The aim is to find the biaxial strain in the (0001) plane that brings the density of TiTaSi2 (R-3m) to 7.17 g/cm³ within 0.01 g/cm³, using PET-OMat-S calculations performed in UPET. The available runs are restricted to the settings -3, -2, -1 and 0 %.

The initial run is made at 0 % and gives 7.05 g/cm³. As the current value is too low and stretching a crystal usually lowers its density, the search moves to −1 %. The result there is 7.08 g/cm³. The last change went the right way but fell short, so the next run is made further on, at −2 %. It gives 7.12 g/cm³. The last two results, joined by a straight line, reach the target at roughly −3.2 %. At −3 %, the nearest available setting, the result is 7.17 g/cm³. This meets the target within the tolerance, and the search is concluded.